**Screening of crystals that contain tantalum for formation energy**

Which of 10 crystals that contain tantalum has a formation energy of -0.9373 eV/atom, within 0.0300 eV/atom? The formation energy is calculated for one candidate at a time with SCAN+rVV10 in VASP. For each candidate the mean atomic mass is known beforehand:

| candidate | mean atomic mass (u) |
|---|---|
| Ti3TaSi8 (C222) | 45.8 |
| Ti2TaW5 (I4/mmm) | 149.5 |
| TaIrGe (half-Heusler) | 148.6 |
| TiTa2N (P4/nmm) | 105.9 |
| TaNb2W5 (I4/mmm) | 160.7 |
| Sr2TiTaNi2As4 (C222) | 82.1 |
| Ta3Ru (Fm-3m) | 161.0 |
| TaFePb2O6 (Pmm2) | 74.7 |
| MgTaPt2 (P4/mmm) | 148.9 |
| Ta5NbC3 (P31m) | 114.9 |

The choice is guided by earlier results for crystals that contain tantalum, in which the formation energy is mostly higher where the mean atomic mass is higher. TaFePb2O6 is taken first and gives -2.0543 eV/atom. To raise the result, MgTaPt2, with a higher mean atomic mass of 148.9 u, is calculated next: -0.9473 eV/atom. This crystal meets the criterion, and the search concludes after two runs.